Find the biaxial strain in the (010) plane at which TaAlO4 (Pbcn) has a mean nearest-neighbour distance of 1.8888 Å, within 0.0020 Å. The runs use PBEsol in the unnamed code. Runs are possible only at -1.6, -0.8, 0, +0.8 and +1.6 %.

At +0.8 %, the first run gives 1.8985 Å. The value is too high. We know that stretching a crystal usually moves its atoms apart, so -0.8 % is the setting to try, and it yields 1.8814 Å. A straight line through the last two runs reaches the target at about -0.11 %. The nearest available setting is 0 %, which gives 1.8897 Å. This lies within the tolerance, so the search ends after three runs.